Our task is to locate the pressure that brings the maximum atomic spin moment of Mg2CdFeO4 (P4/mmm) to 2.785 μB, within 0.008 μB, by means of PBEsol calculations in VASP 6.6.1. The admissible settings for a run are 0, 2.5, 5, 7.5 and 10 GPa. No other values can be treated.

The first run, at 0 GPa, gives 2.869 μB. The first run was made at the extreme setting, and the value obtained is too high. Only settings on one side remain, so 5 GPa is taken next. It gives 2.751 μB. Drawing a straight line through the two most recent points, we expect the target at roughly 3.6 GPa. The closest setting we can use is 2.5 GPa. It gives 2.782 μB. This lies within the tolerance of the target, and the search ends here after three runs.